Finding the number of layers at which GaInS2 (R3m) reaches a target band gap

In this protocol the number of layers is varied until the band gap of GaInS2 (R3m), calculated with HSE06@PBE in GPAW, matches 1.686 eV within 0.060 eV. The crystal structures were taken from an earlier relaxation with PBE+D3(BJ). The setup permits computations at 1, 2, 3 and 4 layers, and no further settings are included in the series.

At 3 layers, the starting point of the search, the result is 1.921 eV.
Since the value is too high and a single point cannot indicate which way to proceed, a second run at 2 layers follows. It gives 2.252 eV.
The last step went the wrong way, so the next run is made on the other side, at 4 layers, and gives 1.671 eV.
That is close enough to the target, so the search stops at this point, having taken three runs.